A target minimum direct gap among crystals that contain carbon

Here we search among 9 crystals that contain carbon for one with a minimum direct gap of 1.81 eV, within 0.30 eV. Each candidate is calculated in turn with B3LYP in VASP. The geometries were not relaxed in this step, but earlier with r2SCAN. Each candidate comes with a known mean atomic mass, as listed below.

```json
[
  {"candidate": "CO2", "structure": "P6_222", "mean atomic mass (u)": 15},
  {"candidate": "TiSiC2", "structure": "Pmc2_1", "mean atomic mass (u)": 25},
  {"candidate": "Al2CO", "structure": "P-4m2", "mean atomic mass (u)": 20},
  {"candidate": "SiCO4", "structure": "P2_1", "mean atomic mass (u)": 17},
  {"candidate": "CaZnC2O6", "structure": "R-3", "mean atomic mass (u)": 23},
  {"candidate": "Al2CS", "structure": "P-4m2", "mean atomic mass (u)": 25},
  {"candidate": "CaHgC2O6", "structure": "R-3", "mean atomic mass (u)": 36},
  {"candidate": "HfSiC2", "structure": "Pmc2_1", "mean atomic mass (u)": 58},
  {"candidate": "CaMgC2O6", "structure": "R-3", "mean atomic mass (u)": 18}
]
```

For crystals that contain carbon, earlier results suggest that the minimum direct gap is mostly smaller where the mean atomic mass is higher. We let this guide the search.

Starting with Al2CS, we get 2.88 eV. To bring the result down, we choose CaHgC2O6, whose mean atomic mass is higher at 36 u. The calculation gives 4.92 eV. With CaHgC2O6, the result went away from the target, contrary to the rule of thumb. Clearly the mean atomic mass is not the whole story, but we continue. To bring the result down, we choose HfSiC2, whose mean atomic mass is higher at 58 u. The calculation gives 1.62 eV. The value agrees with the target within the tolerance, and the search is complete after three runs.